**Determination of the pressure that gives Li3FeN2 (Ibam) a prescribed lattice parameter c**

Calculations with PBEsol in VASP are used to find the pressure at which the lattice parameter c of Li3FeN2 (Ibam) comes to 4.541 Å, allowing a deviation of 0.005 Å. The available settings are restricted to 0, 4, 8 and 12 GPa, and no intermediate values can be computed.

The initial run is made at 12 GPa. It gives 4.511 Å.

At this stage the result is too low. It is known that pressure usually shortens the lattice parameters, and the search therefore moves to 8 GPa, where the value is 4.541 Å. The result is thus close enough to the target, and the search is complete after two runs.